We look for a maximum zone-centre phonon frequency without LO shift of 871.4 cm⁻¹, within 20.0 cm⁻¹, among 12 crystals that contain niobium. Each candidate gets its own SevenNet-l3i5 calculation in SevenNet 0.13.0.

For guidance, here is the known mean atomic mass of each candidate:

| candidate | structure | mean atomic mass (u) |
|---|---|---|
| TaNbO4 | Cmmm | 56 |
| NbV2W3 | Cmmm | 124 |
| Li3Ta2NbO9 | P-3m1 | 41 |
| NbC | WC type | 52 |
| NbAlPb2O6 | Pmm2 | 63 |
| HfNbRu2O8 | P2/m | 50 |
| Ti2NbAs2C | P3m1 | 58 |
| Zr7NbN8 | C2/m | 53 |
| Nb5Al2C3 | R-3m | 55 |
| Sr2NbBiO6 | Pmm2 | 57 |
| TaNbC2 | Pmma | 74 |
| Zr2HfNb2N5 | I4mm | 62 |

For crystals that contain niobium, mean atomic mass and maximum zone-centre phonon frequency without LO shift mostly move in opposite directions in earlier results. A higher mean atomic mass thus points to a lower maximum zone-centre phonon frequency without LO shift. This rule is limited to crystals that contain niobium.

TaNbO4 is calculated first and gives 613.8 cm⁻¹. This is too low. The next candidate should have a lower mean atomic mass. Li3Ta2NbO9, at 41 u, gives 958.6 cm⁻¹. A straight line through the two latest results hits the target at a mean atomic mass of roughly 45 u. The best match left is HfNbRu2O8 with 50 u. Its value is 746.2 cm⁻¹. The range from 41 u to 50 u is where the wanted mean atomic mass should lie. That range follows from the results so far and the rule that guided the search. It contains no untried candidate. The closest result was 958.6 cm⁻¹, for Li3Ta2NbO9. The search ends here without a match.